**Finding the share of Cd replaced by Zn that gives CdCuAg (Imma) a chosen volume per atom**

Using PET-OMAD-S in UPET, we look for the share of Cd replaced by Zn that gives CdCuAg (Imma) a volume per atom of 15.40 Å³, within 0.06 Å³. Only a discrete set of settings can be examined here, namely 0, 25, 50, 75 and 100 %.

At 25 %, the starting point, the result is 16.05 Å³. The value is too high. Since one run alone does not show which way to go, we make a second at 50 %, which gives 15.76 Å³.

By a linear estimate from the two latest runs the target lies at about 81 %, so the next run is made at 75 %, the nearest setting available. It gives 15.44 Å³. The result meets the target of 15.40 Å³ within the tolerance, which ends the search after three runs.

All runs discussed so far are collected in the following table, in the order in which they were carried out.

| share replaced (%) | volume per atom (Å³) |
|---|---|
| 25 | 16.05 |
| 50 | 15.76 |
| 75 | 15.44 |